Among 12 films with (110) faces, I searched for one with an electron affinity of 4.217 eV, within 0.100 eV. The calculations used PBE in GPAW, one candidate per run.

Each candidate's mean nearest-neighbour distance is known from earlier calculations, as follows:

\begin{tabular}{lrrr}
\hline
candidate & crystal structure & film & mean nearest-neighbour distance (Å) \\
\hline
RbKIBr(110) & P4/mmm & 3.5 Å & 3.54 \\
BN(110) & zinc blende & 16.7 Å & 1.54 \\
ZnSe2(110) & Pa-3 & 9.0 Å & 2.45 \\
SrS(110) & rock salt & 8.5 Å & 2.89 \\
Na2S(110) & antifluorite & 11.6 Å & 2.79 \\
BaSe(110) & rock salt & 9.4 Å & 3.18 \\
K6BrCl5(110) & P2/m & 11.8 Å & 3.02 \\
Al3SbAs2(110) & – & 12 Å, Sb at the surface & 2.48 \\
LiBiI4(110) & Imma & 9.4 Å & 2.94 \\
BSb(110) & zinc blende & 9.3 Å & 2.24 \\
SiS2(110) & I-42d & 6.0 Å & 2.06 \\
CuCl(110) & zinc blende & 7.7 Å & 2.23 \\
\hline
\end{tabular}

The choice was guided by earlier results for films with (110) faces. In those, a larger mean nearest-neighbour distance mostly came with a smaller electron affinity.

The first candidate is BSb(110). Its electron affinity comes out as 4.558 eV. That is too high. So the next candidate has a larger mean nearest-neighbour distance: Al3SbAs2(110), at 2.48 Å. It gives 4.231 eV. So this is the crystal that meets 4.217 eV.